Search over the biaxial strain in the (001) plane for a desired in-plane stress of Ga5InN6 (Cm)

The question here is at which biaxial strain in the (001) plane the in-plane stress of Ga5InN6 (Cm) reaches 2.724 GPa, within 0.300 GPa. We answer it with SevenNet-0 calculations in SevenNet 0.13.0. We were able to run the calculations at -1, -0.5, +0.5 and +1 %, and at no other settings.

Starting at +0.5 %, we obtain 1.370 GPa. Because more stretching needs more tensile stress, a result that is too low tells us which side of the range to try next. We therefore choose +1 % and obtain 2.708 GPa. Since this matches the target of 2.724 GPa within the tolerance, no further runs are needed.